Among 14 crystals that contain cobalt, the one with a density of 11.28 g/cm³, within 0.40 g/cm³, was sought. The density was calculated for one candidate at a time with PBEsol in VASP.

The mean atomic mass of each candidate is already known and is listed below.

```
candidate    structure  mean atomic mass (u)
CoIr             P-3m1                 125.6
FeCo4Ni3         P-6m2                  58.5
HfCoPdSi2        I-4m2                  80.0
Fe2Co           I4/mmm                  56.9
Ti2Nb2CoRu3       Fmmm                  80.5
MnCoOsSi         F-43m                  83.0
Co2NiCuSn2        Immm                  79.6
CoSi2           P4/mmm                  38.4
FeCo3             Pmmm                  58.2
Fe2Co             Fmmm                  56.9
SmAl3Co2        P6/mmm                  58.2
CoNiPt4         P4/nmm                 149.7
Al6CoPt3          P3m1                  80.6
Fe2Co5Ni3         P3m1                  58.2
```

The selection was guided by earlier results for crystals that contain cobalt, in which a higher mean atomic mass is mostly accompanied by a higher density. The first candidate is FeCo4Ni3, whose density was calculated as 9.31 g/cm³. Too low a result led to the choice of a crystal with a higher mean atomic mass, namely Co2NiCuSn2 (79.6 u), which yielded 9.41 g/cm³. This result is too low, so a candidate with a higher mean atomic mass was taken next: MnCoOsSi, with a mean atomic mass of 83.0 u. It gave 11.56 g/cm³. The search was accordingly concluded, this crystal being the one that was looked for.